For La2LuAl3O9 (Cmmm), we look for the pressure that brings the density to 6.985 g/cm³, allowing a tolerance of 0.020 g/cm³. Each run is a PBE calculation in SIESTA. We are restricted here to a fixed set of settings, namely 0, 2.5, 5 and 7.5 GPa.

We begin at 0 GPa, which gives 6.938 g/cm³. We know that pressure raises the density. With the current value too low, this points to 5 GPa as the next setting, and the run there gives 7.113 g/cm³. A straight line through the last two runs reaches the target at about 1.3 GPa. The nearest setting available is 2.5 GPa, which gives 7.027 g/cm³. Between 0 GPa and 2.5 GPa there is no further setting to try, and the target of 6.985 g/cm³ sits between their results without either one being close enough. We therefore report 2.5 GPa, whose result of 7.027 g/cm³ is the closer one. If the value changed linearly between the two, the target would be reached at about 1.3 GPa.